# Search for a target defect formation energy among gallium vacancies

Among 13 gallium vacancies, one with a defect formation energy of 1.1 eV within 0.2 eV is sought. Each candidate is calculated separately using MACE-MPA-0 in MACE 0.3.16.

The table below lists the outward shift of the neighbours of each candidate, taken from earlier calculations.

| candidate | crystal structure | defect | mean outward shift of neighbours (Å) |
|---|---|---|---|
| Ga3Ge2 | R-3m | Ga vacancy (next to 6 Ga and 6 Ge), cell of 34 atoms | -0.106 |
| Ga3InSb2As2 | P3m1 | Ga vacancy (site 2 of 3), +1.6% biaxial strain in the (0001) plane, cell of 31 atoms | -0.265 |
| Al2GaBAs4 | Pm | Ga vacancy, cell of 31 atoms | -0.213 |
| AlGa2AsP2 | Imm2 | Ga vacancy (next to 4 P), cell of 29 atoms | -0.109 |
| ZnAl2Ga2Pt | R3m | Ga vacancy (4-fold site), cell of 23 atoms | -0.088 |
| GaAl3N4 | P-42m | Ga vacancy, −3% biaxial strain in the (001) plane, cell of 31 atoms | 0.133 |
| GaIn2As2P | Cm | Ga vacancy (next to 4 As), cell of 23 atoms | -0.228 |
| GaInP2 | P-4m2 | Ga vacancy, cell of 31 atoms | -0.100 |
| GaS | – | Ga vacancy, sheet, cell of 35 atoms | 0.067 |
| Nb3Ga | Pm-3n | Ga vacancy, cell of 31 atoms | 0.029 |
| GaAlSb2 | R3m | Ga vacancy, cell of 27 atoms | -0.247 |
| GaIn3Sb3P | Pmm2 | Ga vacancy, cell of 31 atoms | -0.261 |
| Ga2CdO4 | spinel | Ga vacancy, cell of 27 atoms | 0.256 |

Earlier results for gallium vacancies show that those with a larger outward shift of the neighbours mostly have a higher defect formation energy. This was used to guide the choice.

The first calculation is for the Ga vacancy in GaInP2 and gives 2.7 eV. Because the result is too high, the Ga vacancy in Al2GaBAs4 is calculated next, as its outward shift of the neighbours of -0.213 Å is smaller. It gives 2.0 eV. The result is too high, so a crystal with a smaller outward shift of the neighbours is chosen next: the Ga vacancy in GaIn3Sb3P, with -0.261 Å. It gives 1.2 eV. The result matches the target of 1.1 eV, so this is the crystal sought. The search took three runs.